# Searching among sheets that contain selenium for a chosen minimum direct gap

The question here is which of 9 sheets that contain selenium has a minimum direct gap of 1.558 eV, to within 0.040 eV. I calculated the minimum direct gap of the candidates one after another with LDA, using VASP 6.6.1.

The mean nearest-neighbour distance of every candidate is known from earlier calculations and is given in the following table.

| candidate | mean nearest-neighbour distance (Å) |
|---|---|
| In4TeSe2S | 2.60 |
| PtSnSeS3 | 2.42 |
| InSbTe2Se | 2.90 |
| CdSe | 2.71 |
| Ga2TeSe | 2.47 |
| Hf4Se3S5 | 2.54 |
| ZrSe2 | 2.66 |
| WSeS | 2.43 |
| GeSb2Te3Se | 2.88 |

Earlier results for sheets that contain selenium show that those with a larger mean nearest-neighbour distance mostly have a smaller minimum direct gap. I used this trend to guide the choice of candidates. The search opened with ZrSe2, which yielded 0.993 eV. The result lies below the target, which calls for a smaller mean nearest-neighbour distance. I took Ga2TeSe, at 2.47 Å, and its calculation gave 1.195 eV. That is too low. Moving to a smaller mean nearest-neighbour distance, I calculated PtSnSeS3, whose mean nearest-neighbour distance is 2.42 Å, and found 1.570 eV. This crystal is therefore the one I was looking for.